The aim here is to find the share of Ti replaced by Hf at which TiO2 (rutile) has a mean nearest-neighbour distance of 2.028 Å, to within 0.007 Å. The runs were done with SevenNet-l3i5 in SevenNet. Bear in mind that we can only look at 0, 25, 50, 75 and 100 %, since those are the settings for which runs can be done here.

At 100 %, the starting point, the result is 2.098 Å. The first run sat at one end of the available settings and its value came out too high. That leaves only the settings on one side, so the next run uses 50 %, which gives 1.985 Å.

A straight-line estimate through the last two runs lands at about 69 %. Since 75 % is the nearest available setting, that was run next, giving 2.029 Å. This is within the tolerance of the target, so the search stops here after three runs.